At which share of Ru replaced by Rh does the product of resistivity and mean free path of AlRu (CsCl type) reach 16.848 ×10⁻¹⁶ Ω m², within 0.600 ×10⁻¹⁶ Ω m²? Calculations with PBE in VASP answer this. Runs can only be done at 0, 33.3, 66.7 and 100 %. Nothing in between is available.

Starting at 33.3 %, the calculation returns 10.230 ×10⁻¹⁶ Ω m². Too low so far, and one run alone gives no direction. At 66.7 %, the second run yields 15.539 ×10⁻¹⁶ Ω m².

The value moved toward the target without reaching it. Going further, to 100 %, gives 17.192 ×10⁻¹⁶ Ω m². That is close enough to the target of 16.848 ×10⁻¹⁶ Ω m², so the search stops here after three runs.